The lattice parameter a of HfSn3O6 (P4/mmm) as a function of pressure

We ask at which pressure the lattice parameter a of HfSn3O6 (P4/mmm) reaches 4.1123 Å, within 0.0020 Å. MACE-MPA-0 calculations in MACE answer this. Calculations are available only at 0, 2, 4 and 6 GPa.

We start at 0 GPa. This gives 4.1287 Å.

Because pressure usually shortens the lattice parameters, a result that is too high points to 4 GPa. That setting gives 4.0953 Å.

The last two runs suggest, by a straight line, about 2.0 GPa. The closest setting we can use is 2 GPa. It yields 4.1116 Å.

The target is reached within the tolerance. In total, three runs were made.